So here's the problem: for AlIn7As6P2 (Pm), what pressure gives a volume per atom of 27.44 Å³, to within 0.20 Å³? We'll work it out with PET-OMat-S calculations in UPET 0.3.1. The set of possible runs is limited to 0, 2, 4 and 6 GPa.

At 0 GPa, the first calculation comes out at 27.98 Å³. The value so far is too high. We know that pressure lowers the volume per atom, so the next setting should lie on the side that corrects this. That points to 4 GPa, which gives 26.21 Å³. A straight line through the last two results hits the target at roughly 1.2 GPa. The nearest setting to that is 2 GPa, which gives 27.02 Å³. The search ends without a match. Settings 0 GPa and 2 GPa are neighbours, and the target of 27.44 Å³ lies between their results, but neither result is within the tolerance. The closer of the two is 2 GPa, at 27.02 Å³. Drawing a straight line between the two results, the target would be reached at about 1.1 GPa.